# Finding the strain along [0001] under uniaxial stress that gave Al4In3As4P3 (R3m) a set mean nearest-neighbour distance

Calculations with PET-OMat-S in UPET were used to find the strain along [0001] under uniaxial stress that brought the mean nearest-neighbour distance of Al4In3As4P3 (R3m) to 2.4682 Å, within 0.0010 Å. Only the settings -1.6, -0.8, 0, +0.8 and +1.6 % were available for runs.

First run at 0 %: 2.4811 Å.

So far the result was too high. It is known that stretching a crystal usually moves its atoms apart. On that basis -1.6 % was chosen next. It gave 2.4682 Å.

The result lay within the tolerance, so the search stopped there.